The question was at which thickness of a film with (010) faces the band gap of AlGaPN (Cm) reaches 1.07 eV, to within 0.06 eV. I've tried to answer it with PBE+D3 calculations in GPAW. The crystal structures themselves come from an earlier relaxation with PBEsol. I should mention that I'm limited to 3.5, 5.2, 7 and 8.7 Å, and runs at any other setting aren't possible.

Starting at 3.5 Å, I obtained 2.69 eV. The first run used a setting at one end of the range, and its result was too high. That leaves only the settings on one side, so I tried 5.2 Å next, which gave 1.29 eV. Since the value moved towards the target without reaching it, I carried on in the same direction to 8.7 Å, which gave 0.89 eV. The runs at 5.2 Å and 8.7 Å lie on either side of the target. A run at 7 Å, between the two, gave 1.04 eV. That falls within the tolerance, so no further runs were needed.